The aim is to determine at which strain along [110] under uniaxial stress the mean nearest-neighbour distance of Zn2GaAgSe4 (I-42m) reaches 2.4497 Å, within 0.0005 Å. This is addressed with calculations at the PBEsol level in the unnamed code. Calculations are available only at -2.4, -1.2, 0, +1.2 and +2.4 %.

The search begins at 0 %, where the result is 2.4466 Å. The value obtained so far is too low. Since stretching a crystal usually moves its atoms apart, the next setting is +2.4 %, which gives 2.4494 Å. The value is thus close enough to the target of 2.4497 Å, and the search concludes.